**A crystal with a given formation energy among crystals that contain gallium**

Goal: a formation energy of -0.13 eV/atom ± 0.03 eV/atom among 12 crystals that contain gallium. Candidates are calculated one by one (LDA, CP2K 2026.2). Earlier calculations give the volume per atom of each candidate:

| candidate | structure | volume per atom (Å³) |
|---|---|---|
| Al2GaNi2 | P3m1 | 12.95 |
| Al3GaInSb5 | R3m | 29.30 |
| Ga6AsP5 | P-4m2 | 20.11 |
| Sc2GaInO6 | P-6m2 | 11.68 |
| Al3GaAs3P | Pmm2 | 21.66 |
| Ga5In3Sb8 | I-4m2 | 30.03 |
| AlGa3AsN3 | P3m1 | 13.38 |
| AlGa2Sb4As | P-4m2 | 29.32 |
| Al4Ga4P7N | Cm | 18.58 |
| GaAg2BS4 | I-4 | 17.85 |
| Sc2GaIn2N5 | Imm2 | 11.23 |
| Al4GaSb5 | Imm2 | 28.27 |

Earlier results for crystals that contain gallium show that those with a larger volume per atom mostly have a higher formation energy. This guides the choice.

1. Start with GaAg2BS4: -0.51 eV/atom.
2. Below the target, so a larger volume per atom is needed: Al3GaAs3P, at 21.66 Å³, gives -0.48 eV/atom.
3. Too low, hence Al3GaInSb5, with volume per atom 29.30 Å³, which is larger. It gives -0.16 eV/atom.

This crystal is therefore the answer, found after three runs.